At which biaxial strain in the (001) plane does the mean nearest-neighbour distance of TaNb2C3 (Immm) come to 2.244 Å, to within 0.002 Å? This question is addressed through PW91 calculations carried out in SIESTA. The available settings are limited to -2, -1, 0, +1 and +2 %, and calculations at intermediate values are not possible.

The initial run was made at −1 % and produced 2.221 Å. It is established that stretching a crystal usually moves its atoms apart. Given that the value so far is too low, the next setting to examine is 0 %, and its result is 2.235 Å.

On a straight-line estimate through the last two results, the target lies at about +0.6 %. The next run was therefore made at +1 %, the nearest possible setting, and gave 2.244 Å. This lies within the tolerance of the target, and the search is concluded after three runs.